Among 10 crystals that contain nitrogen, I looked for an effective electron mass of 0.15 mₑ to within 0.03 mₑ, calculating one candidate at a time with rev-vdW-DF2 in VASP. All structures were first relaxed with PBEsol, and the calculations start from those.

The table below lists the band gap for every candidate, taken from earlier calculations.

| candidate | band gap (eV) |
|---|---|
| Ge2SnN4 (R3m) | 1.0 |
| Ca6AsPN2 (Pmn2_1) | 1.0 |
| Y2Ga3InN6 (P31m) | 1.0 |
| Ge5SnN8 (Pm) | 1.5 |
| ScInN2 (Pmmn) | 1.8 |
| GaInC3N6 (R3c) | 2.0 |
| SiSnN2O (Cc) | 2.3 |
| Sc2AlIn3N6 (Cm) | 1.3 |
| ScInN2 (R3m) | 1.3 |
| Al2GaN3 (I4/mmm) | 2.6 |

Earlier results for crystals that contain nitrogen show that those with a larger band gap mostly have a larger effective electron mass, and I used this to guide my choice.

The search opens with GaInC3N6, whose effective electron mass turns out to be 0.92 mₑ.

The result is above the target, so I picked Ge2SnN4, whose band gap is smaller at 1.0 eV. It gives 0.15 mₑ.

Ge2SnN4 meets the target with 0.15 mₑ, after two runs.